For Pt (fcc), the pressure required to bring the mean nearest-neighbour distance to 2.761 Å, within 0.002 Å, was established by a series of PBEsol calculations with Quantum ESPRESSO. The search is limited to the values 0, 4, 8 and 16 GPa, at which calculations can be performed.

The first calculation, performed at 0 GPa, yielded 2.768 Å.

The value obtained so far was too high. Since pressure usually brings the atoms closer together, the search moved to 4 GPa, which gave 2.756 Å. No setting was found that meets the tolerance. The results for 0 GPa and 4 GPa, two neighbouring settings, lie on either side of 2.761 Å. With 2.756 Å, 4 GPa comes closest. Interpolating linearly between the two results gives an estimate of about 2.3 GPa.